### Selection of a crystal from crystals that contain cadmium by its minimum direct gap

A minimum direct gap of 0.722 eV, with a tolerance of 0.100 eV, is to be found among 13 crystals that contain cadmium. Each candidate is calculated separately with mBJ in VASP. All structures were relaxed with PBEsol before these calculations were carried out.

Values of mean atomic mass are known in advance for all candidates and are shown below.

<table>
<tr><th>candidate</th><th>structure</th><th>mean atomic mass (u)</th></tr>
<tr><td>In2Cd3SnO8</td><td>Cm</td><td>58</td></tr>
<tr><td>Ga2Cd3O6</td><td>R3m</td><td>52</td></tr>
<tr><td>CdSb2O6</td><td>P-31m</td><td>50</td></tr>
<tr><td>CdCo2SnO6</td><td>R3</td><td>44</td></tr>
<tr><td>HgCdSe2</td><td>R3m</td><td>118</td></tr>
<tr><td>Cd4Te2SeS</td><td>P3m1</td><td>102</td></tr>
<tr><td>CdCu2SnSe4</td><td>I-42m</td><td>84</td></tr>
<tr><td>Zn2CdTeSe2</td><td>P3m1</td><td>88</td></tr>
<tr><td>KCdSb</td><td>P4/nmm</td><td>91</td></tr>
<tr><td>TiCd2SnO6</td><td>R3</td><td>49</td></tr>
<tr><td>Cd2TeSe</td><td>P3m1</td><td>108</td></tr>
<tr><td>Cd4SiGeO8</td><td>P3m1</td><td>48</td></tr>
<tr><td>MgCdHgS3</td><td>P3m1</td><td>72</td></tr>
</table>

Since earlier results for crystals that contain cadmium show that a smaller minimum direct gap is mostly found together with a higher mean atomic mass, the candidates were chosen accordingly. Starting with Cd4Te2SeS, a value of 1.391 eV is found. This is too high, so a crystal with a higher mean atomic mass is taken next: HgCdSe2, with a mean atomic mass of 118 u. It gives 0.784 eV. The search therefore stops here, since this is the crystal that was sought.